Tuning the minimum direct gap of Sn2SO (single layer) by biaxial strain in its plane

To find the biaxial strain in its plane at which Sn2SO (single layer) had a minimum direct gap of 1.537 eV, within 0.010 eV, a series of PBE+D3(BJ) calculations was run in GPAW. The crystal structures had been relaxed with PBEsol before these calculations were made. The calculations were restricted to the settings -2, -1, 0, +1 and +2 %, and no other values were accessible.

The search began at 0 %, which gave 1.627 eV. The value lay above the target, but one run did not indicate the direction of change. A second run at +2 % gave 1.793 eV.

Drawing a straight line through the last two results placed the target near -1.1 %. The closest setting available was -1 %, and it gave 1.557 eV. The last step had gone the right way but not far enough, so the next run was made further on, at -2 %. It gave 1.502 eV. For -2 % and -1 %, two neighbouring settings, the results enclosed the target of 1.537 eV without either coming within the tolerance. I therefore recorded -1 % as the closest, with 1.557 eV. Along a straight line between the two results, the target was reached at about -1.4 %.